## Finding the biaxial strain in the (0001) plane that gives SiC (P3m1) a chosen minimum direct gap

We seek the biaxial strain in the (0001) plane at which SiC (P3m1) has a minimum direct gap of 2.769 eV, to within 0.010 eV, and we use r2SCAN+D4 in VASP 6.6.1 to find it. Our calculations admit no settings other than -1.5, -0.75, 0, +0.75 and +1.5 %.

The search opens with a run at -0.75 %. It yields 2.626 eV. The result lies below the target. Since a single run does not show the direction, we try 0 % next and obtain 2.705 eV. From a linear estimate through the last two points, the target lies at about +0.61 %. At +0.75 %, the closest available setting, the calculation gives 2.773 eV. The value falls within the tolerance, which concludes the search.